### Screening crystals with the fluorite structure for a target elastic constant C11

Worked exercise: from a list of 9 crystals with the fluorite structure, identify one with an elastic constant C11 of 79 GPa, give or take 4 GPa. The calculations use PBEsol in CP2K 2026.2 and are done one by one.

Earlier calculations have provided the mean nearest-neighbour distance for every candidate. These are collected in the following table.

| candidate | mean nearest-neighbour distance (Å) |
|---|---|
| PtSn2 | 2.8334 |
| CaCl2 | 2.8877 |
| GaSn2 | 2.9882 |
| AgSn2 | 2.9348 |
| SrCl2 | 3.0145 |
| PdSn2 | 2.8385 |
| NiSi2 | 2.3359 |
| RhSn2 | 2.7926 |
| BaCl2 | 3.1722 |

In earlier results for crystals with the fluorite structure, those with a larger mean nearest-neighbour distance have mostly had a lower elastic constant C11, so we choose candidates with this in mind. Starting with PtSn2, the calculation gives 145 GPa. The result is above the target. The next candidate should have a larger mean nearest-neighbour distance, and BaCl2, at 3.1722 Å, gives 54 GPa. Drawing a straight line through the two most recent results, we expect the target near a mean nearest-neighbour distance of 3.0791 Å. The closest remaining candidate is SrCl2, at 3.0145 Å, which yields 71 GPa. A straight line through the last two results puts the target at a mean nearest-neighbour distance of about 2.9403 Å. Of the candidates left, AgSn2 (2.9348 Å) comes nearest, and it gives 81 GPa. With this result we have found the crystal sought, and the search ends.